Goal: the pressure that brings the lattice parameter a of WMoTe2S2 (P-6m2) to 3.2603 Å, within 0.0030 Å. Each run is a calculation with PBE+D3(BJ) in GPAW. Runs are possible only at the following settings: 0, 2, 4 and 6 GPa.

Starting at 2 GPa, the calculation gives 3.2801 Å. The value so far is too high. Since pressure usually shortens the lattice parameters, the next run moves to 4 GPa, which gives 3.2602 Å. The target of 3.2603 Å is now met within the tolerance, so the search ends after two runs.